The biaxial strain in the (100) plane at which ZrHf3O8 (P-4m2) attains a prescribed strain normal to the plane

For ZrHf3O8 (P-4m2), the biaxial strain in the (100) plane is to be found at which the strain normal to the plane equals 0.6 % within 0.1 %. To this end, a series of calculations is performed in UPET with PET-MAD-S 1.6. Runs were possible at -1.6, -0.8, +0.8 and +1.6 % only, and the discussion below is confined to these settings.

At -1.6 %, the initial calculation yields a value of 1.2 %. At +0.8 %, the calculation gives -0.6 %. This setting was selected because the preceding value was too high and because a crystal that is stretched in a plane usually gets thinner across it.

The straight line defined by the last two results crosses the target at roughly -0.80 %. The run at -0.8 %, the nearest setting, gives 0.6 %. As this value is within the tolerance of the target, the search is concluded, having required three runs in total.